This part searches for a value of the share of Nb replaced by Zr that brings the distance to the site's neighbours of ScTaNb2Re2 (Imm2) to 2.7235 Å. Results within 0.0004 Å count as a match. The method is PET-MAD-S 1.6, and the program is UPET 0.3.1. We were limited to runs at 0, 8.33, 12.5 and 25 %.

I started at 12.5 %. This gives 2.7245 Å.

This value is too high. One run does not show which way to go. So a second run is made at 0 %. It gives 2.6821 Å.

The target is bracketed by the runs at 0 % and 12.5 %. A run in between, at 8.33 %, gives 2.7224 Å.

The target of 2.7235 Å cannot be met with the available settings. It lies between the results of the neighbours 8.33 % and 12.5 %. Both results are outside the tolerance. The nearest is 12.5 %, at 2.7245 Å. The target would be reached at about 10.5 % on a straight line between them.